Runs with PBE in CP2K were made to find the biaxial strain in the (001) plane at which AgAuPt2 (P2/m) had a density of states near the Fermi level of 0.479 states/eV per atom, within 0.004 states/eV per atom. The set of settings at which runs could be made was restricted to -1.5, -0.75, 0, +0.75 and +1.5 %.

The first run, at 0 %, gave 0.521 states/eV per atom. Being too high, the first result alone did not indicate which way to move. A second run at +0.75 % gave 0.543 states/eV per atom.

From the last two runs, a linear estimate placed the target near -1.43 %. The nearest available setting, -1.5 %, gave 0.481 states/eV per atom. The result lay close enough to the target of 0.479 states/eV per atom, so the search stopped here.